The question was at which biaxial strain in the (111) plane the band gap of ZnS (zinc blende) comes to 2.243 eV, within 0.004 eV. We answered it with PBE calculations in FLEUR. Before these calculations, the structures were relaxed with PBEsol, which is a different method. Only the settings -1, -0.5, 0, +0.5 and +1 % can be computed.

The first run, at 0 %, gave 2.235 eV. The value was too low, but one run cannot show the direction. We therefore ran a second calculation at +0.5 % and obtained 2.176 eV. The last change moved away from the target. We therefore turned to -0.5 %, on the other side, and obtained 2.244 eV. This lies within the tolerance of the target value. No further runs are needed. From interpolation between the runs, exactly 2.243 eV corresponds to about -0.444 %.